**Picking from crystals that contain arsenic by band gap**

The question now is which of 9 crystals that contain arsenic has a band gap of 0.97 eV, to within 0.10 eV. I calculate the band gap with B3LYP in the unnamed code, one candidate at a time. For the structures I relied on a prior relaxation with PBEsol, a separate method from the one behind these numbers. Each candidate comes with a known mean atomic mass, given in this table.

| candidate | mean atomic mass (u) |
|---|---|
| Al4As3P (Amm2) | 45.5 |
| Ga4As3P (Amm2) | 66.8 |
| Al4GaSbAs4 (R3m) | 59.9 |
| In4As3P (Amm2) | 89.4 |
| Ga2In3As2P3 (R3m) | 72.7 |
| GaInSbAs (P3m1) | 95.3 |
| V3As (Pm-3n) | 56.9 |
| Nb2AsP (Pc) | 72.9 |
| Li2BiAsO6 (R3) | 39.4 |

Earlier results for crystals that contain arsenic show that those with a higher mean atomic mass mostly have a smaller band gap. I use this to guide my choice.

To begin, I calculate Li2BiAsO6 and obtain a band gap of 3.44 eV. The result is too high. The next candidate should have a higher mean atomic mass, so I take Nb2AsP, with 72.9 u, and obtain 0.00 eV. From a linear estimate based on the last two results, the target should lie near a mean atomic mass of 63.5 u. The closest remaining candidate is Ga4As3P (66.8 u). It gives 1.90 eV. A straight line through the last two results puts the target at a mean atomic mass of about 69.8 u. Of the crystals left, Ga2In3As2P3 comes nearest, at 72.7 u, and it gives 1.09 eV. This is where the search ends without a match. The rule and the results both point to a mean atomic mass between 72.7 u and 72.9 u, and no untried candidate has one there. The nearest result belongs to Ga2In3As2P3, at 1.09 eV.